We want to find the share of In replaced by Zr at which InN (rock salt) has a Young's modulus of 327.9 GPa, give or take 3.0 GPa. The runs use PET-MAD-S 1.6 in UPET 0.3.1. The choice is limited to 0, 25, 50, 75 and 100 %. Runs at other settings are not possible.

The search begins at 75 %, with a result of 293.3 GPa.

The value is below the target. With only one point we cannot tell the direction, so we try 25 % next and get 270.7 GPa.

We reverse direction and run at 100 %, which gives 327.6 GPa.

That is close enough to the target of 327.9 GPa, and the search stops after three runs.